This part looks for a crystal among 9 sheets that contain molybdenum whose energy above the bulk is 0.52 J/m², with a tolerance of 0.01 J/m². Candidates are calculated one after the other with PET-MAD-S 1.6+D3(BJ), using UPET 0.3.1.

Earlier calculations give the layer spacing for every candidate, as shown in the following table.

| candidate | form | layer spacing (Å) |
|---|---|---|
| MoAsF | 2 layers | 6.0967 |
| WMoSe3S | 2 layers | 6.5221 |
| Mo4Se5S3 | 2 layers | 6.4938 |
| MoTeSe | 3 layers | 6.8020 |
| Mo2TeSe3 | 2 layers | 6.7288 |
| WMoO4 | 3 layers | 5.1708 |
| NbReMo2S8 | 2 layers | 6.1233 |
| Mo3Se2S4 | 2 layers | 6.3338 |
| Mo2TeS3 | 2 layers | 7.0190 |

Among sheets that contain molybdenum, the energy above the bulk has mostly been found to decrease as the layer spacing becomes larger in earlier results, so this helped decide which candidate to try next.

1. The first calculation is for Mo3Se2S4 and gives 0.49 J/m².
2. The value is too low. The next choice is therefore MoAsF, which has a smaller layer spacing of 6.0967 Å, and its result is 0.57 J/m².
3. A linear estimate points to a layer spacing of about 6.2449 Å. Among the remaining crystals, NbReMo2S8 is closest (6.1233 Å). For it, 0.50 J/m² is found.

Taking the results so far together with the rule that guided the search, the crystal we were looking for should have a layer spacing between 6.0967 Å and 6.1233 Å. None of the remaining candidates falls in that range, so the search ends here without a match. The closest result was that of NbReMo2S8, at 0.50 J/m².